Crystals of two elements: search by linear thermal expansion coefficient at 300 K

Among 8 crystals of two elements, one with a linear thermal expansion coefficient at 300 K of 7.94 ×10⁻⁶/K (tolerance 0.10 ×10⁻⁶/K) is wanted. Candidates are calculated singly with PET-OMAD-S in UPET. The Debye temperature of each candidate is known from earlier calculations:

```
candidate    structure  elastic Debye temperature (K)
TaNb3            Fm-3m                         180.45
CuPt            P4/mmm                         278.06
V3Au             Pm-3n                         359.38
LaIr2      cubic Laves                         238.34
Al2Ru             Fddd                         541.49
NbIr3       Cu3Au type                         428.33
MoP            WC type                         531.03
SiC           wurtzite                        1142.89
```

Earlier results for crystals of two elements show that those with a higher Debye temperature mostly have a smaller linear thermal expansion coefficient at 300 K. This guides the choice of the next candidate. We start with LaIr2. Its linear thermal expansion coefficient at 300 K comes out as 9.01 ×10⁻⁶/K. The result is above the target. We move to a higher Debye temperature and try V3Au (359.38 K), which gives 8.75 ×10⁻⁶/K. Since the value is too high, we choose NbIr3, whose Debye temperature is higher at 428.33 K. The result is 6.05 ×10⁻⁶/K. The search ends here without a match. The results so far and the search rule put the wanted crystal at a Debye temperature between 359.38 K and 428.33 K, but none of the untried candidates falls in that range. The closest result was that of V3Au, at 8.75 ×10⁻⁶/K.